Choosing from crystals that contain platinum on the basis of elastic constant C11

Candidates are drawn from 14 crystals that contain platinum, and for each in turn the elastic constant C11 is calculated with SevenNet-l3i5 in SevenNet. The aim is a value of 120 GPa, within 10 GPa.

Values of the formation energy from earlier calculations are given for each candidate in the table below.

| candidate | structure | formation energy (eV/atom) |
|---|---|---|
| MnPtGe | P6_3/mmc | −0.34 |
| Co2PtGe | Heusler | −0.09 |
| TiAlPtW | P4mm | −0.56 |
| Co2PtIr | I-4m2 | −0.04 |
| CoNiPt2 | I-4m2 | −0.10 |
| Rb2ZnPtCl6 | P-3m1 | −1.27 |
| Co3Ni3Pt2 | P4mm | −0.09 |
| NiPt2IrGe2 | P-4m2 | −0.31 |
| Al2Co2Pt | I4/mmm | −0.64 |
| Fe6CoPt | P4/mmm | −0.17 |
| FeNi2Pt | R-3m | 0.03 |
| PdPt2Si3 | P4mm | −0.55 |
| Cd2AuPtGe2 | R-3m | −0.23 |
| ScPt | CsCl type | −1.24 |

Earlier results for crystals that contain platinum show that those with a higher formation energy mostly have a higher elastic constant C11. This guides the choice of candidate.

The search begins with TiAlPtW, which gives 233 GPa.

The value lies above the target, so ScPt, whose formation energy of −1.24 eV/atom is lower, is calculated next, giving 143 GPa.

With the result above the target, Rb2ZnPtCl6 follows, having a formation energy of −1.27 eV/atom, which is lower. Its result is 26 GPa.

Outcome: no match found. The results gathered, taken together with the rule that steered the search, place the formation energy of the wanted crystal between −1.27 eV/atom and −1.24 eV/atom. No remaining candidate has a formation energy in that interval. Closest result: ScPt, with 143 GPa.